### Dependence of the Young's modulus of ZrTe (NiAs type) on share of Te replaced by Se

The question addressed here is at which share of Te replaced by Se the Young's modulus of ZrTe (NiAs type) reaches 180.52 GPa, within 2.00 GPa. It is answered by r2SCAN calculations in the unnamed plane-wave code. Calculations can be carried out only at 0, 33.3, 50, 83.3 and 100 %.

A first calculation at 83.3 % gives 171.30 GPa. The value falls short of the target. Since one run does not indicate the direction of change, a second calculation is made at 100 %. It gives 180.52 GPa. The target, 180.52 GPa, is thus reached within the tolerance after two runs.